### Picking one crystal from crystals that contain gallium by its mean nearest-neighbour distance

Target: a mean nearest-neighbour distance of 2.346 Å, within 0.020 Å, among 8 crystals that contain gallium. Calculations run one candidate at a time, with MACE-MPA-0+D3(BJ) in MACE. The table gives the mean atomic mass of each candidate, known in advance.

| candidate | mean atomic mass (u) |
|---|---|
| Ga2InAs3 (C222) | 79.8 |
| GaIn3As2P2 (Amm2) | 78.2 |
| AlGaAsP (P3m1) | 50.7 |
| Sc3GaO6 (R3) | 30.1 |
| GaInSeS (P-6m2) | 73.9 |
| Al6Ga2Te3Se5 (Pm) | 67.4 |
| Ga2PN (Pm) | 46.1 |
| GaInSb2 (R3m) | 107.0 |

In crystals that contain gallium, mean atomic mass is a useful guide, since earlier results mostly pair a higher mean atomic mass with a larger mean nearest-neighbour distance. GaInSeS is calculated first and gives 2.512 Å. That is too high, so the next candidate should have a lower mean atomic mass: AlGaAsP, with 50.7 u, which gives 2.396 Å. Linear estimate from the last two results: a mean atomic mass of about 40.7 u. Next is Ga2PN (46.1 u), the closest left, with 2.074 Å. Target 2.346 Å not reached. The rule behind the search and the results to date point to a mean atomic mass between 46.1 u and 50.7 u. No untried candidate lies there. The closest result came from AlGaAsP, with 2.396 Å.